**Crystals that contain oxygen with a given band gap**

Which of 10 crystals that contain oxygen has a band gap of 1.209 eV, within 0.200 eV? The band gap is calculated for one candidate at a time with revPBE+D3(BJ) in CP2K 2026.2. For each candidate the mean atomic mass is known beforehand:

```
candidate         mean atomic mass (u)
Pb2CO2 (I-4m2)                      92
Al2O3 (Cmcm)                        20
AlInO3 (R3c)                        38
La2MgBiO6 (R-3)                     61
MgSiO3 (C2/m)                       20
Zn4Se3O (P-43m)                     64
MgZn4O5 (R3m)                       37
GeO2 (I4_1/amd)                     35
In2Ge2O7 (Fd-3m)                    44
CuIO4 (I-42m)                       42
```

Earlier results for crystals that contain oxygen show that those with a higher mean atomic mass mostly have a smaller band gap, which guides the choice of candidates.

1. La2MgBiO6 is taken first and gives 0.000 eV.
2. To raise the result, In2Ge2O7, with a lower mean atomic mass of 44 u, is calculated next: 1.119 eV.

This crystal is therefore the one sought, and the search ends.